Goal: among 10 crystals of four elements, one with a band gap of 2.42 eV, within 0.10 eV. The band gap is calculated per candidate with r2SCAN in VASP 6.6.1. The table below lists the formation energy of each candidate from earlier calculations.

```json
[
  {"candidate": "Cd2Pb3Te3Se2 (Cm)", "formation energy (eV/atom)": -0.46},
  {"candidate": "Ti3NbSi2Ge2 (Pmmm)", "formation energy (eV/atom)": -0.44},
  {"candidate": "NbFePb2O6 (P4/mmm)", "formation energy (eV/atom)": -1.97},
  {"candidate": "BaCaTi2O6 (P4mm)", "formation energy (eV/atom)": -3.44},
  {"candidate": "Ba2HgB2O6 (R-3m)", "formation energy (eV/atom)": -2.49},
  {"candidate": "Mg6WSO12 (R-3)", "formation energy (eV/atom)": -2.51},
  {"candidate": "Ca2TiPbO6 (Amm2)", "formation energy (eV/atom)": -2.56},
  {"candidate": "Rb2PbPBr (Cmmm)", "formation energy (eV/atom)": -0.72},
  {"candidate": "AlInB2N4 (Pm)", "formation energy (eV/atom)": -0.75},
  {"candidate": "Ba2SrTi3O9 (Amm2)", "formation energy (eV/atom)": -3.47}
]
```

For crystals of four elements, earlier results link a higher formation energy to a smaller band gap in most cases. The choice of candidates follows this rule.

Starting with Cd2Pb3Te3Se2, we get 1.21 eV.

This is too low, so the next candidate has a lower formation energy: NbFePb2O6, with -1.97 eV/atom. It gives 0.00 eV.

NbFePb2O6 does not follow the rule of thumb: its result lies further from the target. Other factors besides the formation energy matter, so we continue. We need a higher value and therefore a lower formation energy. The next candidate, Ba2SrTi3O9 (-3.47 eV/atom), yields 2.45 eV.

This crystal is the one that was looked for, and the search ends.